For 10 crystals of space group R3 that contain oxygen, the question is which one has a formation energy of −1.6859 eV/atom, give or take 0.0200 eV/atom. The formation energy of each candidate is calculated in turn with PBE+D3(BJ) in VASP.

Each candidate's volume per atom comes from earlier calculations and is shown in the following table.

\begin{tabular}{lr}
\hline
candidate & volume per atom (Å³) \\
\hline
MgSO & 13.27 \\
ZnCdP2O6 & 14.96 \\
MgSeO & 14.62 \\
PbSb2O6 & 14.68 \\
GaIn3O6 & 12.18 \\
AlGa3O6 & 9.58 \\
SnSb2O6 & 14.98 \\
MgCdGeSnO6 & 11.21 \\
CdPO3 & 16.82 \\
MgTeO & 16.82 \\
\hline
\end{tabular}

Among crystals of space group R3 that contain oxygen, a larger volume per atom has mostly gone with a higher formation energy in earlier results, and the search uses this as a guide.

The first candidate is CdPO3, and its formation energy comes out as −1.4553 eV/atom. With the result too high, ZnCdP2O6 follows, having a smaller volume per atom of 14.96 Å³. It gives −1.4708 eV/atom. Since the value is above the target, a candidate with a smaller volume per atom is chosen: MgSO, at 13.27 Å³. Its result is −1.5684 eV/atom. The last two results, joined by a straight line, point to a volume per atom near 11.24 Å³. Next is MgCdGeSnO6, whose volume per atom of 11.21 Å³ is the closest remaining. The result is −1.8164 eV/atom. Following a straight line through the previous two results, a volume per atom of about 12.29 Å³ should hit the target. The candidate nearest to that is GaIn3O6 (12.18 Å³), giving −1.6887 eV/atom. That makes it the crystal sought, and the search stops after five runs.